We want the biaxial strain in the (111) plane at which the strain normal to the plane of Ga4PN3 (P-43m) comes to 1.06 %, give or take 0.10 %, and we are finding it with PBEsol in VASP. For now, the set of settings we can run is limited to -2, -1, +1 and +2 %.

The first run, at +1 %, gives −0.53 %. So far the result is too low. Since a crystal that is stretched in a plane usually gets thinner across it, we moved to −1 % next, and that gave 0.53 %. Following a straight line through the last two runs, the target should be near −2.0 %. At −2 %, the nearest setting available, we get 1.06 %. This is close enough to the target of 1.06 %, and we stop after three runs.